Problem: find the biaxial strain in the (001) plane at which the volume per atom of PdPt4 (C2/m) reaches 15.663 Å³ within 0.010 Å³. The volume per atom is calculated with MACE-MPA-0 in MACE. Only the settings -1, -0.5, 0, +0.5 and +1 % can be computed.

At 0 % the calculation yields 15.613 Å³. Present result: too low. Relevant relation: stretching a crystal usually gives it more volume. Next setting: +1 %. Result at +1 %: 15.712 Å³.

A straight line through the two most recent runs puts the target at roughly +0.51 %. The next run uses +0.5 %, the closest possible setting, and yields 15.662 Å³. The result lies within the tolerance, so the search ends here.